The Fermi velocity of Al2Mo (P4/mmm) as a function of biaxial strain in the (001) plane: search for the target value

The biaxial strain in the (001) plane at which the Fermi velocity of Al2Mo (P4/mmm) reaches 4.19 ×10⁵ m/s within 0.02 ×10⁵ m/s is sought. It is determined by PBE calculations with GPAW. Runs are restricted to -1.5, -0.75, 0, +0.75 and +1.5 %, and no other settings can be used.

At -1.5 %, a value of 4.31 ×10⁵ m/s is obtained. With the end of the range already tried and found too high, the remaining settings all lay on one side. Of these, -0.75 % was chosen next. It gave 4.20 ×10⁵ m/s. With this, 4.19 ×10⁵ m/s is matched within the tolerance after two runs, and the search is closed.